# Finding the biaxial strain in the (001) plane at which GaN (zinc blende) reaches a target minimum direct gap

In this exercise, we look for the biaxial strain in the (001) plane at which GaN (zinc blende) has a minimum direct gap of 2.63 eV, to within 0.02 eV. The calculations use G0W0@LDA in ABINIT 10.8.3. Before these calculations, all structures were relaxed with PBEsol. The available runs cover 0, +1, +2 and +3 %, and no other settings.

The first run, at 0 %, gives 3.05 eV.
With +2 %, the next run gives 2.76 eV. This is the only direction left, because the first run used the last setting at one end of the range and its value was too high.
A straight line through the last two runs reaches the target at about +2.9 %. The nearest available setting is +3 %, which gives 2.63 eV.
This is within the tolerance, so the search ends here.